# Picking one of the crystals that contain titanium by its transverse speed of sound

Task: which of 12 crystals that contain titanium has a transverse speed of sound of 2.21 km/s, within 0.10 km/s? We calculate the transverse speed of sound with PET-MAD-S 1.6 in UPET 0.3.1, one candidate at a time. Earlier calculations give the volume per atom of each candidate. The table lists them.

```json
[
  {"candidate": "HfTiSiGe", "structure": "Pm", "volume per atom (Å³)": 16.49},
  {"candidate": "Ti2NbN3", "structure": "P-3m1", "volume per atom (Å³)": 9.93},
  {"candidate": "TiNb2Si6", "structure": "C222", "volume per atom (Å³)": 14.28},
  {"candidate": "MgZr2Ti", "structure": "P4/mmm", "volume per atom (Å³)": 21.68},
  {"candidate": "Ti2VCN2", "structure": "P3m1", "volume per atom (Å³)": 9.42},
  {"candidate": "Ti2Nb3N5", "structure": "C2/m", "volume per atom (Å³)": 10.25},
  {"candidate": "Ti3Mo3C2N4", "structure": "P-3m1", "volume per atom (Å³)": 10.20},
  {"candidate": "TiNb2MoN4", "structure": "P3m1", "volume per atom (Å³)": 10.38},
  {"candidate": "BaSrTi2O6", "structure": "Fm-3m", "volume per atom (Å³)": 12.35},
  {"candidate": "Hf3Ti2NbN6", "structure": "Amm2", "volume per atom (Å³)": 10.94},
  {"candidate": "HfTiMo2S8", "structure": "C2/m", "volume per atom (Å³)": 19.45},
  {"candidate": "TiNbCN", "structure": "I-4m2", "volume per atom (Å³)": 10.55}
]
```

We use a trend from earlier results. In crystals that contain titanium, a larger volume per atom usually comes with a lower transverse speed of sound. The search begins with TiNb2MoN4, which gives 4.85 km/s. The result is too high, so we go to a larger volume per atom. The next candidate is HfTiMo2S8 (volume per atom 19.45 Å³). We get 2.75 km/s. The value is above the target. So the next crystal should have a larger volume per atom. MgZr2Ti has 21.68 Å³, and it gives 2.27 km/s. So this crystal is the one we wanted. We stop.